Which of the crystals of space group P3m1 that contain sulfur has the wanted band gap?

In this exercise, the band gap of 11 crystals of space group P3m1 that contain sulfur is calculated one at a time with PBE in FLEUR until one comes within 0.05 eV of 0.39 eV. Structures were not relaxed with the method used here but earlier, with PBEsol. The following table gives the mean atomic mass, which is known in advance for all candidates:

| candidate | mean atomic mass (u) |
|---|---|
| Cd3TeS2 | 88.16 |
| Mn2PdSe2S | 67.72 |
| Zn2CdS3 | 56.56 |
| HgPb2SeS2 | 126.35 |
| ZnPbSeS | 95.90 |
| Hg3TeS2 | 132.25 |
| Ge3TeSeS | 76.09 |
| MgZnHgS3 | 64.41 |
| Zn6BeHgS8 | 53.65 |
| Zn3TeS2 | 64.64 |
| CdPbSeS | 107.66 |

In earlier results for crystals of space group P3m1 that contain sulfur, crystals with a higher mean atomic mass mostly show a smaller band gap. That is the rule used here to select candidates. As a first candidate, Mn2PdSe2S gives 0.00 eV. The result is too low, so the search moves to a lower mean atomic mass. For Zn6BeHgS8, with 53.65 u, the value is 1.32 eV. Next, a linear estimate from the last two results gives a mean atomic mass of about 63.56 u, so MgZnHgS3 (64.41 u) is calculated. It gives 0.98 eV. Too high. A higher mean atomic mass is needed, so Zn3TeS2 (64.64 u) is next, giving 0.34 eV. That is within the tolerance, so this crystal is the answer, found after four runs.